Search among crystals of space group P4mm that contain platinum for a target elastic constant C44

This search looked among 13 crystals of space group P4mm that contain platinum for one with an elastic constant C44 of 40.0 GPa, within 1.0 GPa. Candidates were calculated one after another using EAM in LAMMPS 22 Jul 2025.

The mean nearest-neighbour distance of each candidate was known from earlier calculations and is listed below.

| candidate | mean nearest-neighbour distance (Å) |
|---|---|
| Au5Pt3 | 2.793 |
| Co3Pd3Pt2 | 2.584 |
| Fe5Co6CuPt2 | 2.447 |
| Fe3Ni3Pt2 | 2.527 |
| FeCoNiPt | 2.487 |
| Fe7CoNi5Pt | 2.513 |
| FeCo2Ni4Pt | 2.492 |
| CoNi2Pt | 2.495 |
| Fe5Co6NiPt2 | 2.443 |
| Fe2Co3Cu2Pt7 | 2.609 |
| FeNi4Pd2Pt | 2.509 |
| CoNi4Pd2Pt | 2.513 |
| Ni3Pd2Pt3 | 2.606 |

Candidates were chosen using a trend seen in earlier results for crystals of space group P4mm that contain platinum, where a larger mean nearest-neighbour distance mostly came with a lower elastic constant C44. The first candidate was FeCoNiPt, with an elastic constant C44 of 103.1 GPa. The result was above the target, and the next candidate was chosen with a larger mean nearest-neighbour distance. This was Au5Pt3 (2.793 Å), which gave 39.4 GPa. This crystal satisfied the target within the tolerance, and no further candidates were checked.